At what biaxial strain in the (0001) plane does the minimum direct gap of Si3N4 (P31c) reach 7.05 eV, to within 0.02 eV? We answer this with calculations using PBE0@PBE in GPAW 26.7.0. The geometries come from an earlier relaxation with PBEsol. The set of available settings is limited to -2.4, -1.6, -0.8 and 0 %.

Starting at -2.4 %, we obtain 7.36 eV.
At the extreme setting the value is too high. With no setting further out to try, the search has to continue on the opposite side, and -1.6 % is the next candidate. Its result is 7.22 eV.
A straight line through the last two runs reaches the target at about -0.63 %. The nearest available setting is -0.8 %, which gives 7.06 eV.
The target of 7.05 eV is met within the tolerance, and the search ends here.